# Search for a given elastic constant C44 among crystals of space group P4/mmm that contain palladium

To find which of 12 crystals of space group P4/mmm that contain palladium came to an elastic constant C44 of 107 GPa, within 3 GPa, candidates were calculated singly in UPET with PET-OMat-S.

Below, each candidate is listed with its formation energy, taken from earlier calculations.

```
candidate,formation energy (eV/atom)
FeCoPd2,-0.03
Fe2CoPd5,-0.07
MnNi5Pd6,-0.02
ZnPd,-0.57
FeCo2Pd,0.02
Ni2PdRuSi8,-0.34
Fe5Pd3Rh2,-0.04
NiPd2Sn,-0.37
Ga2PdPt,-0.52
MnFePd2,-0.10
Co2PdRu,0.24
V2FePd,-0.16
```

The search was guided by a trend seen earlier for crystals of space group P4/mmm that contain palladium: where the formation energy was higher, the elastic constant C44 was mostly higher as well.

ZnPd was calculated first. Its elastic constant C44 was 74 GPa. To raise the value, Ni2PdRuSi8 was calculated next, its formation energy being -0.34 eV/atom and thus higher. The result was 39 GPa. The result for Ni2PdRuSi8 moved away from the target, against the rule of thumb, so the formation energy was not all that counted. Since the value fell short of the target, the next candidate was Co2PdRu, with a higher formation energy of 0.24 eV/atom. Its result was 105 GPa. As this crystal met the target of 107 GPa, it was taken as the result of the search.